A target formation energy among crystals of space group R32

Which of 13 crystals of space group R32 has a formation energy of -1.446 eV/atom, within 0.090 eV/atom? We calculate the formation energy for one candidate at a time with PBE in VASP. The table below lists the known mean atomic mass of each candidate.

| candidate | mean atomic mass (u) |
|---|---|
| Ti3S2 | 41.5 |
| Sr3YSi8 | 48.0 |
| Ta3Nb3P5C | 82.4 |
| SrSc2SnO6 | 39.2 |
| NaLiNb2Se6 | 69.0 |
| Sc2PbB2Se7 | 72.6 |
| Al3InO6 | 29.2 |
| Al3GaO6 | 24.7 |
| Ru11Mo | 100.6 |
| Ba3Cu3SiGe2 | 86.2 |
| CrSbO3 | 44.4 |
| Sc2TiPbO6 | 44.1 |
| AlGa3O6 | 33.2 |

Earlier results for crystals of space group R32 show that those with a higher mean atomic mass mostly have a higher formation energy, and we use this to guide the choice.

Starting with AlGa3O6, we get -2.103 eV/atom. Since this falls short, the next candidate should have a higher mean atomic mass. We take Sr3YSi8, with 48.0 u, and get -0.341 eV/atom. Going by a linear estimate through the last two results, the target lies at a mean atomic mass near 38.7 u. Among the remaining crystals, SrSc2SnO6 is closest with 39.2 u, and it gives -2.692 eV/atom. A straight line through the last two results puts the target at a mean atomic mass of about 43.9 u. Of the candidates left, Sc2TiPbO6 comes nearest (44.1 u), and it gives -2.687 eV/atom. The result is below the target, so we pick a crystal with a higher mean atomic mass. CrSbO3, at 44.4 u, gives -1.395 eV/atom. Its value matches the target of -1.446 eV/atom within the tolerance, so this is the crystal the search was meant to find.